The aim of this part of the work was to locate the pressure for which the band gap of Na4SiGeO6 (Cm) equals 3.63 eV within a tolerance of 0.02 eV. The calculations were carried out with PBE in Quantum ESPRESSO. Since runs are possible only at 0, 3, 6 and 9 GPa, the answer is restricted to these values.

Starting at 0 GPa, we obtain 3.28 eV.

With the first run at the edge of the range giving too low a value, the search could continue in one direction only, and the run at 6 GPa then gave 3.62 eV.

This value lies within the tolerance, so the search was complete after two runs.